Thickness of a film with (110) faces as a control on the electron affinity of MgHgTe2 (I-42d)

We search for the thickness of a film with (110) faces that brings the electron affinity of MgHgTe2 (I-42d) to 3.65 eV within 0.01 eV, using HSE06 in VASP. Runs are available at 6.8, 9.1, 11.4 and 13.7 Å and at no other setting.

A first calculation at 13.7 Å gives 3.81 eV.

The opening run at the edge of the range returns a value above the target. That leaves settings on one side only, and 9.1 Å comes next, with a result of 3.65 eV. This is within the tolerance, so the search ends.